The question is which of 12 crystals that contain caesium has a Debye temperature within 2 K of 156 K. PET-OMAD-S calculations in UPET are done for one candidate at a time.

The table lists the mean atomic mass of the candidates, which is already available.

```
candidate            structure  mean atomic mass (u)
CsPbCl3       cubic perovskite                 89.29
CsGeI2Cl                  Pmmm                 98.96
Cs2AgSbCl6               Fm-3m                 70.81
Cs2Cu2Br3Cl3              Fmm2                 73.90
CsKS2                    P-62m                 59.03
CsKPtC2                   P2/m                 78.22
Cs3LiF4                  Pm-3m                 60.21
Cs3RbPd2C4                  Cm                 74.51
CsRbAg4I6                 Amm2                117.60
Cs2CdPbBr6              P4/mmm                106.49
Cs2GaTlCl6              P4/mmm                 75.26
Cs3KF4                   Pm-3m                 64.23
```

For crystals that contain caesium, earlier results indicate that the Debye temperature is mostly lower when the mean atomic mass is higher. This rule guided the next choice.

The first calculation is for CsKPtC2 and gives 202 K. Since the value is too high, the next candidate should have a higher mean atomic mass. Cs2CdPbBr6 (106.49 u) is chosen and gives 139 K. A straight line through the last two results puts the target at a mean atomic mass of about 98.86 u. Of the candidates left, CsGeI2Cl comes nearest, with 98.96 u, and it gives 152 K. The value is below the target, and CsPbCl3, with a lower mean atomic mass of 89.29 u, is tried next. It gives 156 K. This is the crystal being searched for, and the search ends after four runs.